Which of 13 films with (001) faces has an ionisation energy of 9.156 eV, within 0.200 eV? We calculate the ionisation energy with PBE in GPAW, one candidate at a time. The structures used here come from an earlier relaxation with PBEsol, not with the method of the present calculations.

Earlier calculations give the band gap for every candidate, as shown in the following table.

| candidate | crystal structure | film | band gap (eV) |
|---|---|---|---|
| Si(001) | diamond | 8.2 Å, H-capped | 1.6 |
| Hf2SO3(001) | – | 10 Å, S at the surface | 2.5 |
| ZnSiO3(001) | C2/m | 11.0 Å | 2.9 |
| LiInO2(001) | I4_1/amd | 7.0 Å | 1.0 |
| ZnO(001) | rock salt | 6.4 Å | 0.8 |
| Ta3In3Te4O8(001) | – | 8 Å, Te at the surface | 0.2 |
| MgGeO3(001) | C2/c | 5.1 Å | 2.9 |
| SiGeO4(001) | P2_1 | 21.1 Å | 2.9 |
| PbSe(001) | rock salt | 18.3 Å | 0.8 |
| NaPF6(001) | Fm-3m | 11.7 Å | 6.9 |
| ZrO2(001) | I4_1/amd | 8.0 Å | 3.3 |
| RbSO2F(001) | P2_1/m | 6.8 Å | 4.4 |
| BaO(001) | rock salt | 16.8 Å | 2.1 |

For films with (001) faces, a larger band gap has mostly gone together with a higher ionisation energy in earlier results, and this helps us decide which candidate to try.

We begin with ZrO2(001). Its ionisation energy comes out as 5.937 eV. The value falls short of the target, so we go to a larger band gap. For NaPF6(001) (band gap 6.9 eV), the result is 9.066 eV. Since this is close enough to 9.156 eV, we have found the crystal and stop here after two runs.